At which strain along [100] under uniaxial stress does the uniaxial stress of Ti2CoCu (P4/mmm) reach -2.2 GPa, within 0.2 GPa? To answer this I ran calculations with PET-OMat-S in UPET 0.3.1. Only the settings -2, -1, +1 and +2 % can be run, and no values in between.

The calculation at +2 %, the first of the series, gave 2.5 GPa.

It is known that more stretching needs more tensile stress. As the value was too high, the next run used -1 %, and the result was -1.3 GPa.

The last two runs, joined by a straight line, suggest about -1.7 %. At -2 %, the nearest setting available, the result was -2.3 GPa.

With this result the target is met within the tolerance, after three runs.